### The band gap across crystals of three elements and the search for a chosen value

The question addressed here is which of 12 crystals of three elements has a band gap of 1.603 eV, within 0.100 eV. The band gap is calculated with revPBE in SIESTA for one candidate at a time. For each of the candidates, the formation energy is known from previous calculations, as summarised in the table that follows.

| candidate | formation energy (eV/atom) |
|---|---|
| Zr3SiO8 (Immm) | -2.960 |
| BaPd2As2 (I4/mmm) | -0.785 |
| Ta3NbO10 (Pm) | -2.772 |
| CdZnS2 (P3m1) | -0.657 |
| InBN2 (P-4m2) | 0.040 |
| TaNb3N4 (Imm2) | -1.215 |
| Hf3TiO8 (I-42m) | -3.343 |
| KNbO3 (cubic perovskite) | -2.433 |
| VWO5 (I4mm) | -2.009 |
| Ti2NiS4 (C2/m) | -1.116 |
| NbWMo3 (Fmm2) | -0.047 |
| WMoO6 (Fm-3m) | -1.955 |

Among crystals of three elements, a higher formation energy has mostly gone together with a smaller band gap in earlier results, which provides a guide for the search.

The search opens with InBN2, for which the band gap comes to 0.777 eV. This falls short of the target, and the search therefore turns to a crystal with a lower formation energy, namely BaPd2As2 (-0.785 eV/atom). Its result is 0.000 eV. With BaPd2As2, the result moves away from the target rather than towards it, indicating that the formation energy is not the whole story. The search continues with the remaining candidates. With the value too low, the next choice is KNbO3, which has a lower formation energy of -2.433 eV/atom and gives 1.385 eV. A straight line through the last two results puts the target at a formation energy of about -2.692 eV/atom. Among the remaining candidates, Ta3NbO10 comes nearest, with -2.772 eV/atom, and it gives 1.611 eV. The search therefore ends with this crystal, which matches the target of 1.603 eV after four runs.